The share of Pd replaced by Au needed for a chosen density of states near the Fermi level in Cu2AgPd3Sn2 (Pm)

Target: a density of states near the Fermi level of 0.350 states/eV per atom for Cu2AgPd3Sn2 (Pm), with a tolerance of 0.007 states/eV per atom. We vary the share of Pd replaced by Au and calculate each case with PBE in GPAW. Any run has to use one of 0, 33.3, 66.7 and 100 %. Settings in between are not available.

We start at 66.7 % and get 0.333 states/eV per atom. That is too low. One run does not tell us which way to go, so we try 0 % next and get 0.392 states/eV per atom. A straight line through the last two runs reaches the target at about 47 %. The nearest available setting is 33.3 %, and it gives 0.369 states/eV per atom. So the search ends without a match. 33.3 % and 66.7 % are adjacent settings that bracket 0.350 states/eV per atom, but neither is close enough. Of the two, 66.7 % is closer, giving 0.333 states/eV per atom. A linear estimate puts the crossing at about 51 %.